## Young's modulus screening of crystals that contain tin against a target value

The aim is to find which of 11 crystals that contain tin has a Young's modulus of 89.9 GPa, to within 8.0 GPa. The Young's modulus is calculated for one candidate at a time with MACE-MPA-0 in MACE 0.3.16.

The formation energy of each candidate is known from earlier calculations and is listed below.

| candidate | structure | formation energy (eV/atom) |
|---|---|---|
| NbGe2Sn | P-4m2 | 0.4721 |
| ZrHfSn2O8 | C2/m | -2.6932 |
| Ba2ZrSnS6 | P4/mmm | -1.3610 |
| HfAl2SnO6 | P4/mmm | -2.5962 |
| Sn6SeS5 | P-3m1 | -0.4068 |
| CsKSnH6O6 | R3 | -1.4779 |
| Hf4Zn3SnO12 | Im-3 | -2.7263 |
| Cd2Ni3Sn2 | C2/m | -0.0683 |
| NiCu4AgSn2 | Amm2 | 0.0222 |
| SiGe5Sn4 | Imm2 | 0.0707 |
| Sn2SO3 | R-3m | -1.2800 |

Previous results show a tendency, within crystals that contain tin, for a higher formation energy to go with a lower Young's modulus. This informs the order in which candidates are examined. ZrHfSn2O8 is taken first, and its Young's modulus is 230.3 GPa. This is too high, so a crystal with a higher formation energy comes next: Sn2SO3, whose formation energy is -1.2800 eV/atom. It gives 86.4 GPa. The result is within tolerance of the target, which identifies this as the crystal sought.